We search for the biaxial strain in the (100) plane at which the volume per atom of SbSBr (Pnma) reaches 27.612 Å³ within 0.050 Å³, using PET-MAD-S 1.6+D3(BJ) calculations in UPET. The available settings are limited to -1.2, 0, +1.2 and +2.4 %.

Our starting point is +1.2 %, with a result of 27.236 Å³. The current value is too low. Since stretching a crystal usually gives it more volume, the next run uses +2.4 % and gives 27.580 Å³. This satisfies the tolerance, and the search concludes.